Which of the crystals that contain silicon has the wanted density

Goal: among 12 crystals that contain silicon, find one whose density is 6.492 g/cm³ within 0.200 g/cm³. Calculations use PBE in VASP, one crystal at a time.

Known values of the mean atomic mass for the candidates:

| candidate | mean atomic mass (u) |
|---|---|
| Pd2SiGe (Pmn2_1) | 78.4 |
| Co2NiRuSi8 (Cm) | 41.9 |
| SiSnC (Cm) | 52.9 |
| Pt6SiGe3 (C2/m) | 141.6 |
| ZnCu2SiSe4 (I-4) | 67.1 |
| Mg2SiSnP4 (C2) | 39.9 |
| Si21GeSn2 (Cmm2) | 37.5 |
| TmNi2Si2 (I4/mmm) | 68.5 |
| HfNi2Si2 (I4/mmm) | 70.4 |
| CoIrRu2Si8 (R-3m) | 56.5 |
| Co3Ni2Si10 (Immm) | 38.3 |
| NiRuSiGe (P4mm) | 65.1 |

In crystals that contain silicon, a higher density mostly goes with a higher mean atomic mass, according to earlier results. This guides the search.

For Si21GeSn2, the first candidate, the density is 2.724 g/cm³.

Too low. Next is TmNi2Si2, whose mean atomic mass is higher, at 68.5 u. The result is 7.584 g/cm³.

Fitting a straight line to the last two results points to about 61.5 u in mean atomic mass. Among those left, NiRuSiGe is nearest with 65.1 u. Its result is 8.401 g/cm³.

The result for NiRuSiGe moved away from the target, against the rule of thumb. So the mean atomic mass is not all that counts. We continue. Since the result is too high, the next candidate has a lower mean atomic mass: SiSnC, at 52.9 u, giving 4.728 g/cm³.

A line through the last two points suggests a mean atomic mass of roughly 58.8 u. Among those left, CoIrRu2Si8 is closest at 56.5 u and gives 6.395 g/cm³.

That is the crystal we were after. The search ends.